Finding the pressure that gives ZrO2 (P4_2/nmc) a target volume per atom

The task is to find the pressure at which ZrO2 (P4_2/nmc) has a volume per atom of 11.250 Å³, within 0.020 Å³. Calculations with PET-MAD-S 1.6 in UPET provide the answer. You can run the calculation only at 0, 1.5, 3 and 6 GPa.

The first run, at 0 GPa, gives 11.308 Å³. So far the result is too high. We know that pressure lowers the volume per atom. This tells us which side to search, and the next run uses 3 GPa, which gives 11.120 Å³. A linear estimate from the last two runs points to about 0.9 GPa. You take the closest setting, 1.5 GPa, and get 11.212 Å³. No setting reaches the target of 11.250 Å³. The neighbouring settings 0 GPa and 1.5 GPa give results on either side of it, but neither lies within the tolerance. The closer one is 1.5 GPa, with 11.212 Å³. A straight line between the two results crosses the target at about 0.9 GPa.